### Locating the pressure at which Sn (I4_1/amd) reached the desired c-axis Drude plasma energy

The question was at which pressure the c-axis Drude plasma energy of Sn (I4_1/amd) would reach 8.668 eV, within 0.020 eV. Calculations with PBE in SIESTA were used to answer it. All structures used here had first been relaxed with PBEsol. Calculations could be performed at 0, 1, 2 and 3 GPa, and at these settings alone.

A first run was made at 3 GPa. It gave 9.043 eV.

The first run used the extreme setting at one end of the available range, and its value was already too high. Only settings on one side of it could therefore bring the value down, and the next run used 2 GPa, which gave 8.948 eV.

The last step had gone the right way but not far enough, so the next run went further, to 0 GPa, and gave 8.682 eV.

It fell within the tolerance, so the search stopped at this point.